### Using the thickness of a film with (10-10) faces to reach a given surface energy for NbN (NiAs type)

Using CP2K with PBE, we search for the thickness of a film with (10-10) faces at which the surface energy of NbN (NiAs type) equals 2.275 J/m² within 0.002 J/m². The set of available settings is limited to 5.1, 7.7, 10.2 and 12.8 Å.

The first calculation is made at 7.7 Å and gives 2.205 J/m². Since the value is too low and one run cannot indicate the direction, we try 12.8 Å next. This gives 2.275 J/m². The target of 2.275 J/m² is met within the tolerance, and the search ends here.